**Tuning the transverse strain of AuSn (NiAs type) through the strain along [0001] under uniaxial stress**

The transverse strain of AuSn (NiAs type) is to be brought to -0.139 %, within 0.030 %, by choice of the strain along [0001] under uniaxial stress. Runs at several settings are calculated with PBEsol in the unnamed plane-wave code. Runs may be carried out at -1, -0.5, +0.5 and +1 %, and at no other settings.

First, -1 % is tried. This gives 0.293 %. Because a crystal that is stretched in one direction usually shrinks across it, a value that is too high indicates on which side the next setting should lie. The setting +0.5 % was taken and yielded -0.149 %. The target of -0.139 % is reached within the tolerance. No further settings were tried. Between the runs, interpolation gives about +0.466 % for exactly -0.139 %.